### Finding the thickness of a film with (100) faces that gives GaInAs2 (Pmn2_1) a chosen band gap

The task: find the thickness of a film with (100) faces at which GaInAs2 (Pmn2_1) has a band gap of 0.68 eV, within 0.05 eV. We calculate with PBEsol in VASP 6.6.1. Runs are available at 4.1, 8.3, 12.4 and 16.5 Å and at no other setting, so the answer must be one of these.

At 12.4 Å, our first run yields 0.90 eV. Too high. With only one run we lack a direction, so we calculate at 8.3 Å and find 1.26 eV.

The value drifts the wrong way, so we switch to the other side with 16.5 Å and obtain 0.66 eV. The result matches 0.68 eV within the tolerance, which ends the search.